Which pressure brings the minimum direct gap of Na2Te (antifluorite) to 2.18 eV? We accept anything within 0.03 eV. To find out, we run PBEsol in VASP 6.6.1. Nothing between the listed points is computed. The available settings are 0, 1.5, 3, 4.5 and 6 GPa.

Start with 3 GPa. The value comes out at 2.34 eV. That is too high. One run does not tell us which way to go, so we try 4.5 GPa. It gives 2.47 eV.

The last two runs define a straight line. That line reaches the target around 1.2 GPa. So we go to 1.5 GPa, which gives 2.20 eV. This meets the target 2.18 eV within the tolerance. No more runs are needed.